## Band gap of ZrAl2PbO6 (I-42m) as a function of pressure

The aim is to establish the pressure for which the band gap of ZrAl2PbO6 (I-42m) lies within 0.020 eV of 2.058 eV. To this end, runs at several settings were made with r2SCAN in GPAW 26.7.0. It should be understood that results can be obtained solely at 0, 5, 10, 15 and 20 GPa.

The initial run is made at 10 GPa. It gives 1.965 eV. As the result is too low and its dependence on the setting is not yet known, a second run is carried out at 15 GPa. The value obtained is 1.868 eV. A straight line through the last two runs reaches the target at about 5.2 GPa. The nearest available setting is 5 GPa, which gives 2.071 eV. This result agrees with the target of 2.058 eV within the tolerance, and the search ends after three runs.

For reference, every run is collected below in the order of execution.

| pressure (GPa) | band gap (eV) |
|---|---|
| 10 | 1.965 |
| 15 | 1.868 |
| 5 | 2.071 |